Calculations with PET-MAD-S 1.6 in UPET are used to find the pressure at which the volume per atom of CdCN2 (R-3m) comes to 12.0 Å³, within 0.1 Å³. Calculations can be carried out only at the following settings: 0, 5, 10 and 20 GPa.

A first run was made at 0 GPa, giving 13.2 Å³. Because pressure lowers the volume per atom, a value that is too high indicates on which side the next setting should lie. The run is therefore made with 5 GPa. It gives 12.5 Å³.

Drawing a straight line through the last two results gives about 8.6 GPa for the target. At 10 GPa, the nearest setting available, 12.0 Å³ was found. The tolerance is met, so the search is ended here.